### Al (fcc): setting the mean nearest-neighbour distance by adjusting the pressure

The aim was a mean nearest-neighbour distance of 2.71 Å for Al (fcc), within 0.01 Å, by adjusting the pressure. All runs were MACE-MPA-0 calculations in MACE. The set-up only allows runs at 0, 5, 10, 15 and 20 GPa, so I can't check any intermediate values.

To begin with I did a run at 0 GPa and got 2.86 Å. Because pressure usually brings the atoms closer together, a value that is too high tells you which side of the range to search. I therefore went to 5 GPa and got 2.80 Å. The last step helped but fell short, so the next run went further, to 15 GPa. The result was 2.74 Å. A linear estimate from the last two points puts the target at roughly 20.0 GPa, so the next run was at 20 GPa, the closest available setting, giving 2.71 Å. That falls within the tolerance, so no further runs were needed.